## Identification of a crystal with the required band gap among films with (100) faces

From 11 films with (100) faces, a crystal with a band gap of 4.570 eV, within 0.100 eV, is to be found. Candidates are calculated singly with PBEsol in GPAW 26.7.0.

The mean nearest-neighbour distance of each candidate is known from earlier calculations and is listed below.

```
candidate       crystal structure                    film  mean nearest-neighbour distance (Å)
Ga3SbAs2(100)               I-4m2                   8.2 Å                                 2.49
AlCuRu2(100)               Pmn2_1                   6.5 Å                                 2.55
TaAlGa2(100)                    –  8 Å, Al at the surface                                 2.67
SrAgSF(100)                P4/nmm                   4.0 Å                                 2.43
CuAu3Sn4(100)                C2/m                  16.2 Å                                 2.67
HfTiSi2(100)               Pmn2_1                   7.4 Å                                 2.48
SiO2(100)                  rutile                  18.9 Å                                 1.76
NbAsP(100)                   C2/m                   4.0 Å                                 2.34
LiGaSeS(100)               Pmn2_1                   7.8 Å                                 2.34
Al2GaAs3(100)               I-4m2                  10.0 Å                                 2.45
Sr2ZrTiO6(100)               I4/m                   5.6 Å                                 2.00
```

Earlier results for films with (100) faces show that those with a larger mean nearest-neighbour distance mostly have a smaller band gap. This is used to guide the choice of candidates. First, CuAu3Sn4(100) is calculated. Its band gap is 0.000 eV. Since the value is too low, Sr2ZrTiO6(100) is calculated next for its smaller mean nearest-neighbour distance of 2.00 Å. The result is 3.626 eV. The linear estimate based on the last two results is a mean nearest-neighbour distance of 1.83 Å. SiO2(100), with 1.76 Å, is the closest candidate left, and 4.552 eV is obtained. This matches 4.570 eV within the tolerance, so the search is concluded with this crystal.